The biaxial strain in its plane required for a chosen mean nearest-neighbour distance in ZrSnSe2S2 (single layer)

In this exercise, the biaxial strain in its plane is varied until the mean nearest-neighbour distance of ZrSnSe2S2 (single layer) equals 2.5994 Å within 0.0009 Å. The values are calculated with PBEsol using VASP 6.6.1. The search is restricted to the settings at which runs can be performed, namely -1, 0, +1 and +2 %.

We begin at +2 %, which yields 2.6186 Å. As the value found so far is too high and stretching a crystal usually moves its atoms apart, the search continues with 0 %. The result at this setting is 2.6062 Å.

From a linear estimate based on the last two runs, the target should be reached at about −1.1 %. The run at −1 %, the nearest possible setting, gives 2.5997 Å. This lies within the tolerance of the target, and the search ends here after three runs.

All of the runs described so far are summarised below in the order of their execution.

```
strain (%)  mean nearest-neighbour distance (Å)
2                                        2.6186
0                                        2.6062
−1                                       2.5997
```